### The mean nearest-neighbour distance of W3MoSi8 (Cmmm) as we varied the biaxial strain in the (100) plane

What we set out to find was the biaxial strain in the (100) plane that brought the mean nearest-neighbour distance of W3MoSi8 (Cmmm) to 2.614 Å within 0.002 Å, using PBE calculations in VASP. Only the settings -0.5, 0, +0.5 and +1 % are admissible for the calculations.

To begin with we ran at 0 %, and the result was 2.609 Å. At this point the value was too low. We knew that stretching a crystal usually moves its atoms apart, so we moved to +0.5 %, which gave 2.617 Å. The target, 2.614 Å, fell between the results for 0 % and +0.5 %, two settings right next to each other. Neither result was close enough, so the search stopped there. The best we had was +0.5 %, at 2.617 Å. Interpolating linearly, we estimated that the target lay at about +0.31 %.